We search 8 crystals that contain cadmium for one with a shear modulus of 63.9 GPa within 1.0 GPa, calculating shear modulus with GFN1-xTB in tblite for one candidate at a time. From earlier calculations, the candidates have the following mean nearest-neighbour distances:

```
candidate  structure  mean nearest-neighbour distance (Å)
CdPb5Se6        C2/m                                2.911
ZnGa4CdO8       C2/m                                1.943
LiCdC12       P6/mmm                                1.651
Be4CdTe5       I-4m2                                2.449
MgGa4CdO8      F-43m                                2.048
CdAg6Cl8       Fm-3m                                2.649
CdPb4Se5      I4/mmm                                2.917
MgGa4CdO8        R3m                                1.968
```

Previous results for crystals that contain cadmium establish a tendency for the shear modulus to be lower where the mean nearest-neighbour distance is larger. The search makes use of this.

For CdPb4Se5, the first candidate, the calculated shear modulus is 30.2 GPa. The last value lies below the target. Moving to a smaller mean nearest-neighbour distance, MgGa4CdO8 (R3m) (1.968 Å) is calculated, and 33.1 GPa is obtained. The value falls short of the target. LiCdC12, whose mean nearest-neighbour distance is smaller at 1.651 Å, is calculated next. It gives 67.4 GPa. This is above the target, so the next candidate has a larger mean nearest-neighbour distance: ZnGa4CdO8, with a mean nearest-neighbour distance of 1.943 Å. It gives 37.4 GPa. Over four runs, the search yields no match. A mean nearest-neighbour distance between 1.651 Å and 1.943 Å is indicated for the sought crystal by the data obtained and by the search rule. Among the untried candidates, none lies within these bounds. LiCdC12 gives the closest result, 67.4 GPa.